Target electron affinity among films that contain magnesium

The question here is which of 10 films that contain magnesium has an electron affinity of 1.2 eV, to within 0.1 eV. We calculate the electron affinity for one candidate at a time with r2SCAN in VASP. Before these calculations, all structures had been relaxed using PBEsol. From previous calculations, the band gap of each candidate is as follows.

| candidate | crystal structure | film | band gap (eV) |
|---|---|---|---|
| MgSnO2(010) | P2_1/m | 7.0 Å | 2.0 |
| Mg4Sb2O(001) | I4/mmm | 21.6 Å | 0.1 |
| MgO(001) | rock salt | 8.4 Å | 4.2 |
| Mg3NiC4(010) | Immm | 4.3 Å | 0.7 |
| MgCdTe2(110) | I-42d | 9.1 Å | 2.5 |
| MgHfTiO5(001) | C2/m | 10.1 Å | 2.2 |
| Mg2SeS(11-20) | R-3m | 5.6 Å | 1.0 |
| MgBeO2(11-20) | P3m1 | 13.5 Å | 4.0 |
| Mg3Zn2O5(001) | Immm | 22.5 Å | 1.9 |
| MgHg2Te2S(100) | Imm2 | 8.9 Å | 0.9 |

The choice is guided by earlier results for films that contain magnesium, in which candidates with a larger band gap mostly have a smaller electron affinity.

Starting with Mg3NiC4(010), the result is 3.3 eV. The result is too high. Choosing a larger band gap, we take MgCdTe2(110), whose band gap is 2.5 eV, and get 3.3 eV. Too high, then, so we look for a larger band gap and pick MgO(001) (4.2 eV). The result is 1.2 eV. That matches the target of 1.2 eV, and the search stops after three runs.